Question: at which biaxial strain in the (0001) plane does W4Se7S (P3m1) reach a density of 10.025 g/cm³, to within 0.040 g/cm³? The answer comes from GFN1-xTB calculations run in tblite 0.8.0. The available runs cover -2.4, -1.2, 0, +1.2 and +2.4 %, and nothing in between or beyond.

A first calculation at 0 % comes out at 9.830 g/cm³. The value so far is too low. Since stretching a crystal usually lowers its density, the next setting to try is -1.2 %, which gives 10.037 g/cm³. That is within the tolerance, so the search stops here.